The question is at which share of B replaced by Al the maximum zone-centre vibration frequency of B2AsP (P-4m2) reaches 414 cm⁻¹, within 20 cm⁻¹. I answered it with calculations using PBEsol in the unnamed plane-wave code. Settings other than 0, 25, 75 and 100 % could not be run, so only those values are covered.

The first run, at 25 %, gives 699 cm⁻¹. To see which way to go from a value that is too high, a second run at 0 % is needed. It gives 756 cm⁻¹. Moving that way didn't help, so the run goes to 75 % instead. It gives 619 cm⁻¹.

Since the change was in the right direction but too small, 100 % comes next, with 413 cm⁻¹. Close enough: the result is within tolerance, and four runs were needed in total. Exactly 414 cm⁻¹ would fall at about 99.9 %, interpolated between the runs.